**Tuning the mean nearest-neighbour distance of MoN (P6_3/mmc) through the biaxial strain in the (11-20) plane**

Using the unnamed code and r2SCAN, we look for the biaxial strain in the (11-20) plane at which the calculated mean nearest-neighbour distance of MoN (P6_3/mmc) equals 2.1319 Å, allowing a deviation of 0.0010 Å. You are limited to the settings -1.5, -1, -0.5 and 0 %, and no runs can be made at values in between.

We begin with a run at 0 %, which gives 2.1561 Å. Since the value is too high and stretching a crystal usually moves its atoms apart, there is no need to test settings on the other side. The next run, at -1 %, produces 2.1397 Å. Fitting a straight line through the last two runs, we expect the target at about -1.48 %, so the next run is at -1.5 %, the nearest possible setting. It gives 2.1319 Å. This lies within the tolerance of the target, so the search ends here.